At what share of Li replaced by Na does the Young's modulus of LiH (rock salt) reach 49.90 GPa within 2.00 GPa? Runs with r2SCAN+D4 in the unnamed code settle this. Calculations are available only at 0, 25, 50, 75 and 100 %, so the answer must be chosen from these settings.

The search begins at 0 % with a value of 96.23 GPa.
The value from the first run, made at a limiting setting, exceeds the target. The search therefore continues on the only side left, where 50 % gives 64.58 GPa.
A linear estimate places the target at about 73 %. At 75 %, the nearest available setting, the result is 56.37 GPa.
The last two points, joined by a straight line, meet the target at roughly 95 %. The closest available setting is 100 %, with a result of 50.91 GPa.
The target of 49.90 GPa is thereby reached within the tolerance, after four runs in total.

The table below lists all runs described above, in the order in which they were performed.

```json
[
  {"share replaced (%)": 0, "Young's modulus (GPa)": 96.23},
  {"share replaced (%)": 50, "Young's modulus (GPa)": 64.58},
  {"share replaced (%)": 75, "Young's modulus (GPa)": 56.37},
  {"share replaced (%)": 100, "Young's modulus (GPa)": 50.91}
]
```